### Density of states near the Fermi level across crystals that contain molybdenum: looking for a match

Question for this entry: which of the 12 crystals that contain molybdenum reaches a density of states near the Fermi level of 0.18 states/eV per atom (within 0.03 states/eV per atom)? Each candidate gets its own PW91 calculation in Quantum ESPRESSO 7.5. The structures are not relaxed at this level. I took them from a PBEsol relaxation done beforehand. The table below gives the mean atomic mass of each candidate, which I already had.

| candidate | structure | mean atomic mass (u) |
|---|---|---|
| Hf2Ti2MoN5 | I4mm | 61.87 |
| MoSi4C5 | P3m1 | 26.83 |
| MoN | wurtzite | 54.98 |
| MoN | P6_3/mmc | 54.98 |
| CuPtMo6 | Pm-3 | 104.29 |
| HfMoCN | R3m | 75.11 |
| WMoN2 | P3m1 | 76.95 |
| TiMoN | I4_1md | 52.61 |
| MoN | zinc blende | 54.98 |
| PtIrMo6 | Pm-3 | 120.38 |
| RuMo | WC type | 98.51 |
| HfNb2MoN4 | P2/m | 64.53 |

I go by a trend among crystals that contain molybdenum: a higher mean atomic mass usually comes with a higher density of states near the Fermi level.

Starting with MoN (P6_3/mmc), I get a density of states near the Fermi level of 0.38 states/eV per atom. That is too high, so next is a crystal with a lower mean atomic mass: MoSi4C5, at 26.83 u. It gives 0.16 states/eV per atom. Close enough to 0.18 states/eV per atom. This is the one.